# Band gap of AlF3 (ReO3 type) as a function of biaxial strain in the (001) plane

At what biaxial strain in the (001) plane does AlF3 (ReO3 type) have a band gap of 8.767 eV, within 0.030 eV? Calculations with r2SCAN in GPAW answer this. Of all possible settings, only -2, -1, 0, +1 and +2 % are covered by calculations.

Starting at 0 % yields 8.543 eV. The result falls short of the target. To find the direction, a second run follows at +2 % and yields 8.200 eV. Drawing a straight line through the two latest results puts the target near −1.3 %. At −1 %, the nearest setting, the result is 8.654 eV. On a straight line through the previous two results the target falls at about −1.7 %. Running at −2 %, the nearest setting, gives 8.759 eV. That result meets the target of 8.767 eV within the tolerance, so no further runs are needed.